Searching among nitrogen vacancies in crystals that contain nitrogen for a chosen defect formation energy

This search runs through 14 nitrogen vacancies in crystals that contain nitrogen, one calculation at a time, until one has a defect formation energy of 4.888 eV, within 0.100 eV. All calculations use PBEsol in GPAW 26.7.0.

Earlier calculations already provide the maximum shift of a host atom of each candidate, as listed below.

| candidate | crystal structure | defect | max. shift of a host atom (Å) |
|---|---|---|---|
| Al5InN6 | R3 | N vacancy (site 4 of 4), cell of 23 atoms | 0.04 |
| Ca2IN | R-3m | N vacancy, cell of 27 atoms | 0.18 |
| B2PN | P3m1 | N vacancy, cell of 35 atoms | 1.73 |
| Si3N4 | P31c | N vacancy (site 2 of 4), cell of 27 atoms | 0.09 |
| Si3GeSn2N8 | Pm | N vacancy (site 6 of 8), cell of 27 atoms | 0.19 |
| Ge3N4 | P31c | N vacancy (site 4 of 4), cell of 27 atoms | 0.10 |
| Cu3N | ReO3 type | N vacancy, cell of 31 atoms | 0.11 |
| Ge2SiN4 | Imma | N vacancy (next to 2 Ge and 2 Si), cell of 27 atoms | 0.13 |
| SiGe5N8 | I-4 | N vacancy (next to 2 Ge and 1 Si), cell of 27 atoms | 0.20 |
| Ge3Sn3N8 | Imm2 | N vacancy (site 3 of 4), cell of 27 atoms | 0.25 |
| Zr3Si3N8 | R3 | N vacancy (next to 1 Si), cell of 27 atoms | 0.52 |
| Ti2AlN | P6_3/mmc | N vacancy, cell of 31 atoms | 0.05 |
| MgGeN2 | R-3m | N vacancy, cell of 27 atoms | 0.05 |
| Si3Ge3N8 | R-3m | N vacancy (next to 3 Ge and 1 Si), cell of 27 atoms | 0.03 |

Among nitrogen vacancies in crystals that contain nitrogen, a larger maximum shift of a host atom has mostly gone together with a lower defect formation energy in earlier results, and the search makes use of this. We start with the N vacancy in Al5InN6. Its defect formation energy is 5.809 eV. Too high, so we move to a larger maximum shift of a host atom. The choice is the N vacancy in Ge3Sn3N8, whose maximum shift of a host atom is 0.25 Å, and its result is 1.293 eV. A straight line through the last two results puts the target at a maximum shift of a host atom of about 0.08 Å. Of the candidates left, the N vacancy in Si3N4 comes nearest (0.09 Å), and it gives 3.512 eV. The result is below the target. Turning to a crystal with a smaller maximum shift of a host atom, we pick the N vacancy in Ti2AlN (0.05 Å) and get 4.955 eV. The value now falls within the accepted range around the target, so this is the crystal the search was after.